Target: an electron affinity of 3.49 eV, within 0.10 eV, among 15 films with (10-10) faces. Each candidate is calculated in turn using PBE in SIESTA 5.4.2. Each structure had first been relaxed with PBEsol. Earlier calculations supply the band gap for the candidates, tabulated here.

```
candidate         crystal structure                    film  band gap (eV)
SiC(10-10)                 wurtzite        13.3 Å, H-capped           2.62
PtTe2(10-10)              CdI2 type                   3.5 Å           0.47
BaP2C(10-10)                   R-3m                   7.5 Å           1.11
GaInO3(10-10)              P6_3/mmc                   5.8 Å           1.40
Sc2InN3(10-10)                P-3m1                  14.0 Å           0.39
ScInN2(10-10)                  R-3m                   3.8 Å           0.55
Al2InN3(10-10)                    –  8 Å, In at the surface           0.61
SiGe(10-10)                wurtzite        10.2 Å, H-capped           0.92
ScAlN2(10-10)                  R-3m                   5.3 Å           0.47
Al6SbAs5(10-10)                P31m                   6.1 Å           0.77
Li2HfF6(10-10)                P-31m                   4.3 Å           7.64
InN(10-10)                 wurtzite                   9.2 Å           0.46
LiNbS2(10-10)              P6_3/mmc                   5.8 Å           0.22
Al6SeC3S2(10-10)               P31m                  10.4 Å           1.55
CaMgO2(10-10)                  R-3m                   3.7 Å           2.81
```

Earlier results suggest that, within films with (10-10) faces, the electron affinity is mostly smaller where the band gap is larger. This informs the next choice.

Candidate one is Li2HfF6(10-10): 0.87 eV. As the value is below the target, CaMgO2(10-10) is chosen next for its smaller band gap of 2.81 eV. It yields 1.17 eV. The last result is too low, so a crystal with a smaller band gap comes next: LiNbS2(10-10), at 0.22 eV. It gives 4.34 eV. Drawing a straight line through the last two points gives a band gap of roughly 0.91 eV. Nearest among the rest is SiGe(10-10) (0.92 eV), yielding 3.49 eV. That matches the target of 3.49 eV within the tolerance, so this is the crystal looked for, found after four runs.